## Matching a target band gap within a set of crystals that contain sulfur

Which of 8 crystals that contain sulfur has a band gap of 2.96 eV (tolerance 0.05 eV)? Candidates are evaluated sequentially with mTASK in VASP 6.6.1. Crystal structures were relaxed beforehand with r2SCAN+rVV10.

The mean atomic mass of each candidate is known beforehand and listed below.

| candidate | structure | mean atomic mass (u) |
|---|---|---|
| TaMo3S8 | Imm2 | 60.4 |
| GaS | R-3m | 50.9 |
| GeS | Pnma | 52.3 |
| BS | R-3m | 21.4 |
| GeSnS2 | P2_1/c | 63.9 |
| InS | R-3m | 73.4 |
| SnS | Pnma | 75.4 |
| AlS | R-3m | 29.5 |

For crystals that contain sulfur, a smaller band gap is mostly found together with a higher mean atomic mass, according to earlier results. Candidates are chosen accordingly.

The first candidate, AlS, gives a band gap of 2.60 eV. The last value lies below the target. Moving to a lower mean atomic mass, BS (21.4 u) is calculated, and 3.00 eV is obtained. This is the crystal that was sought, and the search ends.